For 10 crystals that contain oxygen, the aim is to find one with a density of 5.904 g/cm³ (tolerance 0.200 g/cm³). The density was obtained one candidate at a time, using r2SCAN+rVV10 in VASP 6.6.1. Already known for each candidate is the mean atomic mass, as listed here:

| candidate | mean atomic mass (u) |
|---|---|
| PbAs2O6 (P-31m) | 50 |
| MgZrGe2O5 (P3m1) | 38 |
| Ti3NO2 (P-3m1) | 32 |
| PdAs6H12O4 (C2/m) | 27 |
| ZnCdPbO3 (P4mm) | 72 |
| ZnWPb2O6 (Fm-3m) | 76 |
| GaInO2 (P4mm) | 54 |
| Li3TaO4 (I-43m) | 33 |
| K4TiO4 (P-1) | 30 |
| VAlO3 (cubic perovskite) | 25 |

Among crystals that contain oxygen, mean atomic mass and density mostly rise together according to earlier results. This trend was used to pick the next candidate.

ZnWPb2O6 was calculated first and gives 10.035 g/cm³. To bring the result down, Li3TaO4 was tried, having a lower mean atomic mass of 33 u. It gives 6.002 g/cm³. This crystal meets the tolerance and is the one that was looked for.